Selecting among crystals of space group Pc by band gap

The aim is a crystal among 9 crystals of space group Pc whose band gap is 2.63 eV, within 0.08 eV. The band gap is obtained with PBEsol in GPAW 26.7.0 for one candidate after another.

Below, each candidate is listed with its known mean atomic mass.

\begin{tabular}{lr}
\hline
candidate & mean atomic mass (u) \\
\hline
ZnPdP4 & 49 \\
ScNbO4 & 34 \\
CdPdP4 & 57 \\
Li2MgSnSe4 & 59 \\
TaNbN2 & 75 \\
ZrSnTeSeS2 & 80 \\
GeSeS & 61 \\
ZnCdSiGeO6 & 37 \\
HgPdP4 & 72 \\
\hline
\end{tabular}

Earlier results for crystals of space group Pc show that those with a higher mean atomic mass mostly have a smaller band gap. This trend guided the choice of candidates.

TaNbN2 comes first and gives a band gap of 0.48 eV. With the value too low, the next candidate is ZnCdSiGeO6, with a lower mean atomic mass (37 u). It yields 2.14 eV. The result falls short of the target. ScNbO4, whose mean atomic mass is lower at 34 u, follows and gives 2.66 eV. This is the crystal sought. The search took three runs.